# Finding the biaxial strain in the (001) plane that gives GeSnSeS (Pm) a chosen band gap

At which biaxial strain in the (001) plane does the band gap of GeSnSeS (Pm) reach 0.77 eV, within 0.03 eV? We answer this with HSE06@PBE calculations in GPAW. Before these calculations, we relax the crystal structures with rev-vdW-DF2. Our calculations admit no settings other than -2, -1, 0, +1 and +2 %.

We begin at +1 % and obtain 1.23 eV. The result lies above the target. Since a single run does not show the direction, we try 0 % next and obtain 1.13 eV. The previous step moves toward the target but stops short of it. A run further on, at -2 %, returns 0.76 eV. Here the result reaches the target of 0.77 eV within the tolerance, and the search ends. An interpolation between the runs puts the exact value of 0.77 eV near -1.95 %.